Finding the share of Zr replaced by Hf at which La2Zr2O7 (Fd-3m) reaches a given mean nearest-neighbour distance

We wish to determine the share of Zr replaced by Hf for which La2Zr2O7 (Fd-3m) has a mean nearest-neighbour distance of 2.1655 Å, allowing a tolerance of 0.0009 Å. Each trial is a calculation with MACE-MPA-0, carried out in MACE. The search is restricted to the settings at which runs can be performed, namely 0, 25, 50, 75 and 100 %.

The first run, at 25 %, gives 2.1785 Å. The result lies above the target. To learn in which direction to move, we make a second run at 75 % and obtain 2.1659 Å. This lies within the tolerance of the target, and the search ends here after two runs.